### Determination of the biaxial strain in the (001) plane at which Al (fcc) attains a prescribed density

The biaxial strain in the (001) plane at which the density of Al (fcc) attains 2.653 g/cm³, to within 0.006 g/cm³, is to be determined. For this purpose, calculations are carried out with PBE using CP2K. The settings open to calculation are restricted to -1, 0, +1 and +2 %.

The search is begun at 0 %, where 2.732 g/cm³ is obtained. The value obtained so far is too high. Since stretching a crystal usually lowers its density, the next run is made at +2 %, which gives 2.657 g/cm³. The deviation from the target of 2.653 g/cm³ is within the tolerance, so the search stops here, after two runs in all.